Calculations with the unnamed plane-wave code, using PBEsol, are performed candidate by candidate in order to find which of 10 crystals that contain lanthanum has a minimum direct gap of 3.78 eV, within 0.09 eV.

Earlier calculations give the formation energy of each candidate, as listed in the table below.

```
candidate	structure	formation energy (eV/atom)
LaYAl2O6	P4/mmm	-3.345
LaNbS4	C2/c	-1.420
LaNbO4	P2/c	-3.208
LaYGa2O6	P4/mmm	-2.631
KLaZnH6	P3m1	-0.300
LaGaO3	R-3c	-2.770
LaH2F	P6/mmm	-1.647
La2TiCdO6	Fm-3m	-2.719
Ba2LaTaO6	R-3	-3.169
LaScAl2O6	P-3m1	-3.155
```

Among crystals that contain lanthanum, a higher formation energy has generally gone together with a smaller minimum direct gap in earlier results. The search makes use of this. For LaH2F, the first crystal calculated, the minimum direct gap is 2.30 eV. Being too low, the result points towards a lower formation energy. The choice falls on LaGaO3 (-2.770 eV/atom), which gives 3.84 eV. The target of 3.78 eV is matched to within the tolerance, and the search among the crystals stops here.